For Al2Ga2InAs5 (Cm), the biaxial strain in the (001) plane is to be found at which the density equals 4.71 g/cm³ to within 0.01 g/cm³. The question is answered by calculations with PET-OMAD-S, using UPET. No settings other than -2, -1, 0, +1 and +2 % were considered in the calculations.

First, a run at 0 % is performed, giving 4.76 g/cm³. The next run used +1 %, which gave 4.71 g/cm³. This setting was chosen on the side indicated by physics, since stretching a crystal usually lowers its density and the preceding value was too high. The deviation from the target is within the tolerance. The search was therefore closed.